Task: among 9 crystals that contain tin, find one whose mean nearest-neighbour distance is 2.551 Å, within 0.020 Å. The mean nearest-neighbour distance comes from rev-vdW-DF2 calculations in VASP, done one at a time. The mean atomic mass is already known for every candidate:

```
candidate  structure  mean atomic mass (u)
HfSn2SeS5         Cm                 72.80
SnO        rock salt                 67.35
Si3GeSnC3       P3m1                 38.95
CdSnBiSb        Pmm2                140.47
ZrSi2SnC2       P3m1                 48.35
VSnSe4          P2/m                 80.92
Sn6Se11S          Cm                 89.61
GeSn3C2         Imm2                 75.46
ZrSnSe4        P-3m1                 87.64
```

Earlier results for crystals that contain tin show that those with a higher mean atomic mass mostly have a larger mean nearest-neighbour distance. This guides the choice of the next candidate.

The first candidate is ZrSi2SnC2. Its mean nearest-neighbour distance comes out as 2.109 Å. The value lies below the target, so the next candidate needs a higher mean atomic mass. ZrSnSe4, with 87.64 u, gives 2.719 Å. The last two results, on a straight line, point to a mean atomic mass of about 76.82 u. Among those left, GeSn3C2 is closest with 75.46 u. Its result is 2.279 Å. Joining the last two results by a straight line suggests a mean atomic mass of about 82.99 u. VSnSe4, at 80.92 u, is the nearest remaining candidate and gives 2.545 Å. The result meets the target value 2.551 Å. This crystal is the one sought, found after four runs.